The aim was a maximum zone-centre phonon frequency without LO shift of 525 cm⁻¹ for BeTe (wurtzite), with a tolerance of 1 cm⁻¹, reached by varying the biaxial strain in the (0001) plane. All runs were done in VASP at the PBEsol level. Runs were available for -2.25, -1.5, -0.75 and 0 %, and only for these.

The run at 0 % came first and yielded 510 cm⁻¹. The value from the first run was too low. That run had used an extreme setting, so all remaining settings lay on one side of it, and -1.5 % came next, giving 520 cm⁻¹. From the last two runs, a linear estimate placed the target near -2.25 %. Since -2.25 % was the closest available setting, it was used, giving 525 cm⁻¹. The result lay within the tolerance of the target, so no further runs were made.